I wanted to find which of 8 crystals that contain indium has a minimum direct gap of 1.25 eV, within 0.05 eV, calculating the minimum direct gap for one candidate at a time with BLYP in SIESTA.

Below, each candidate is shown with its mean atomic mass, known in advance.

```
candidate          mean atomic mass (u)
ScInN2 (Cm)                       46.95
MgZrInIr (F-43m)                 105.64
InF3 (ReO3 type)                  42.95
MgZnIn4O8 (F-43m)                 48.35
GaInO3 (R-3)                      46.51
ZnIn4CdO8 (F-43m)                 54.65
InHO (Fddd)                       43.94
GaInCu2O4 (Pnnm)                  46.95
```

I guide the choice by a trend seen in earlier results for crystals that contain indium: those with a higher mean atomic mass mostly have a smaller minimum direct gap.

1. Starting candidate: ZnIn4CdO8, result 0.85 eV.
2. To bring the value up, I picked ScInN2, with a lower mean atomic mass (46.95 u), and got 1.38 eV.
3. Linear estimate: mean atomic mass of about 48.84 u. Nearest remaining candidate: MgZnIn4O8, 48.35 u. Result: 1.27 eV.

That matches the target of 1.25 eV within the tolerance, so this is the crystal I was after.